**Reaching a chosen minimum direct gap in Pt3TeSe4S (single layer) by adjusting the strain along a shortest lattice vector under uniaxial stress**

We determine the strain along a shortest lattice vector under uniaxial stress at which the minimum direct gap of Pt3TeSe4S (single layer) reaches 1.22 eV within 0.01 eV, using PBE calculations in GPAW. Within this study, simulations are restricted to -0.8, 0, +0.8 and +1.6 %.

The first run, at 0 %, gives 1.10 eV. This is too low, and one run does not indicate the direction, so a second run at -0.8 % follows. It gives 1.04 eV. A straight line through the last two runs reaches the target near +1.60 %. The nearest available setting, +1.6 %, gives 1.21 eV. This value is within the tolerance, and the search stops here after three runs.